**Screening crystals that contain antimony for a chosen volume per atom**

Which of 10 crystals that contain antimony has a volume per atom of 30.854 Å³, within 0.500 Å³? To answer this, we calculate the volume per atom of one candidate after another with sX-LDA in VASP 6.6.1.

The table below gives the mean atomic mass of every candidate, which is known beforehand.

| candidate | structure | mean atomic mass (u) |
|---|---|---|
| Al2SbAs | P-6m2 | 63 |
| MgCuSb | half-Heusler | 70 |
| ZnSnSb2 | I-42d | 107 |
| AlSb | NiAs type | 74 |
| LiMgSb | half-Heusler | 51 |
| Al2GaSbAs2 | P3m1 | 66 |
| CdSnSb2 | I-42d | 119 |
| ZnCdSn2Sb4 | I-4 | 113 |
| MgInSb | half-Heusler | 87 |
| MgAuSb | half-Heusler | 114 |

For crystals that contain antimony, earlier results indicate that the volume per atom is mostly larger where the mean atomic mass is higher. The choice of candidate is guided accordingly.

The search starts at ZnCdSn2Sb4, whose calculated volume per atom is 31.966 Å³.

Since the value is too high, the next candidate should have a lower mean atomic mass. We choose ZnSnSb2 (107 u), which gives 30.647 Å³.

The result matches the target of 30.854 Å³ within the tolerance, so this is the crystal we were looking for.